Tuning the volume per atom of HfCd4SnO8 (P2/m) by biaxial strain in the (010) plane

At which biaxial strain in the (010) plane does the volume per atom of HfCd4SnO8 (P2/m) come to 13.20 Å³, within 0.02 Å³? Calculations with MACE-MPA-0 in MACE answer this. Runs are available only at the following settings: -1, -0.5, 0, +0.5 and +1 %.

A first run at +0.5 % yields 13.38 Å³.

The value so far is too high. Since stretching a crystal usually gives it more volume, the next setting to try is -0.5 %, and it gives 13.20 Å³. That is within the tolerance of the target, so the search ends after two runs in total.